### Finding a crystal with a set effective hole mass among crystals of three elements

Using PBEsol in VASP, I calculate the effective hole mass of one candidate at a time, looking among 14 crystals of three elements for a value of 0.66 mₑ within 0.05 mₑ. I used structures that had already been relaxed with PBE. The table below lists the band gap of every candidate, taken from earlier calculations.

```json
[
  {"candidate": "Zr3Si3N8 (R-3m)", "band gap (eV)": 0.98},
  {"candidate": "Sc3Al2N5 (Immm)", "band gap (eV)": 0.46},
  {"candidate": "SrMgCl4 (P4/mmm)", "band gap (eV)": 3.01},
  {"candidate": "ZrHf3O8 (P2/m)", "band gap (eV)": 3.64},
  {"candidate": "Na3AuI4 (R-3m)", "band gap (eV)": 1.34},
  {"candidate": "AlGaSe3 (Cc)", "band gap (eV)": 1.19},
  {"candidate": "Ag3I2Br (P-6m2)", "band gap (eV)": 0.48},
  {"candidate": "Sr4Hf3O10 (I4/mmm)", "band gap (eV)": 3.55},
  {"candidate": "YNbO4 (P-4m2)", "band gap (eV)": 1.66},
  {"candidate": "B3BiO6 (C2)", "band gap (eV)": 3.87},
  {"candidate": "MgZn2Se3 (Pmm2)", "band gap (eV)": 1.39},
  {"candidate": "MgMnSe2 (R3m)", "band gap (eV)": 0.69},
  {"candidate": "CaIn2Se4 (I-42m)", "band gap (eV)": 0.95},
  {"candidate": "Tl3ICl2 (P-6m2)", "band gap (eV)": 1.97}
]
```

Guide for the choice: in earlier results for crystals of three elements, crystals with a larger band gap have mostly had a larger effective hole mass.

1. The search begins with CaIn2Se4, with an effective hole mass of 1.47 mₑ.
2. The result is above the target. Next is Ag3I2Br, whose band gap is smaller at 0.48 eV. It gives 0.69 mₑ.

This is the crystal I was looking for, so the search ends here.